# Cd6TeSe5 (R3): minimum direct gap as controlled by strain along [0001] under uniaxial stress

Target: a minimum direct gap of 0.326 eV ± 0.005 eV for Cd6TeSe5 (R3). The setting varied is strain along [0001] under uniaxial stress, and each run is an LDA calculation in GPAW 26.7.0. The available settings are limited to -2, -1, 0, +1 and +2 %.

Run 1 is at 0 % and gives 0.398 eV. Too high so far. To establish the direction, a second point is taken at -2 %, which yields 0.432 eV.

The result moved further from the target. A run on the opposite side, at +1 %, gives 0.362 eV. From a linear estimate the target should lie at roughly +2.5 %. The run is made at +2 %, the closest available setting, and returns 0.323 eV. This is within the tolerance of the target, so the search ends here.